# Finding a target longitudinal speed of sound among crystals of space group P4/mmm

We search 12 crystals of space group P4/mmm for a longitudinal speed of sound of 6.65 km/s, within 0.10 km/s. Each candidate is calculated in turn with MACE-MPA-0 in MACE. Earlier calculations provide the mean nearest-neighbour distance for each candidate, as listed in the table.

```
candidate  mean nearest-neighbour distance (Å)
TiRuPb2O6                                 2.14
NdTiSO2                                   2.23
TiNbAsC                                   2.39
CrMoC2                                    2.11
Al4CuRu                                   2.53
TiCo2W                                    2.57
Sr2NbAlO6                                 2.11
MgZr2P3Cl                                 2.59
HfTiPb2O6                                 2.16
Ta3Co2Cu                                  2.68
Sr2RuPbO6                                 2.19
MnZn4Ni3                                  2.54
```

For crystals of space group P4/mmm, a larger mean nearest-neighbour distance mostly goes with a lower longitudinal speed of sound. The search uses this trend to pick candidates.

1. First comes MgZr2P3Cl. Its result is 6.53 km/s.
2. The result is too low. We turn to a smaller mean nearest-neighbour distance and choose TiCo2W (2.57 Å). It yields 5.47 km/s.
3. This result goes the wrong way. By the rule of thumb, TiCo2W should have come closer. Clearly the mean nearest-neighbour distance is not the only factor. The search continues. Since the result is too low, TiNbAsC comes next. Its mean nearest-neighbour distance of 2.39 Å is smaller. The calculation gives 6.90 km/s.
4. The result is too high. We turn to a larger mean nearest-neighbour distance and choose Al4CuRu (2.53 Å). It yields 6.69 km/s.

This meets the target of 6.65 km/s, so the search ends here.